The band gap of NaLuTi2O6 (Amm2) as a function of the pressure

The question here is which pressure brings the band gap of NaLuTi2O6 (Amm2) to 2.22 eV within 0.01 eV, and we address it with WC in SIESTA. Only the settings 0, 2.5, 5 and 7.5 GPa were available for the calculations, and any answer must be drawn from them.

We begin at 0 GPa, which yields 2.29 eV. With the first run at a limit of the range and its value too high, the search could move in one direction only. It turned next to 5 GPa, and the result was 2.22 eV. This lies within the tolerance, so the search ends here.